For WMoSe4 (P-6m2), the aim was to find the biaxial strain in the (0001) plane at which the volume per atom came to 19.44 Å³, to within 0.06 Å³. This was done by calculations with PBE+D3(BJ), using VASP 6.6.1. Calculations could be performed at -1.2, 0, +1.2 and +2.4 %, and at these settings alone.

At 0 %, the first calculation yielded 19.80 Å³. The value obtained so far was too high. Since stretching a crystal usually gives it more volume, the next run used −1.2 %, which gave 19.43 Å³. With this value inside the tolerance, the search was complete after two runs.